At which biaxial strain in the (0001) plane does the density of GaInSbAs (P3m1) come to 5.51 g/cm³, within 0.01 g/cm³? This is answered with PET-OMAD-S in UPET. Values can be obtained at -0.75, 0, +0.75 and +1.5 %, but not in between.

The first run, at 0 %, gives 5.57 g/cm³.

The next run uses +0.75 % and gives 5.51 g/cm³. This choice follows from the last result, which was too high, and from the fact that stretching a crystal usually lowers its density.

That is within the tolerance, so no further run is needed.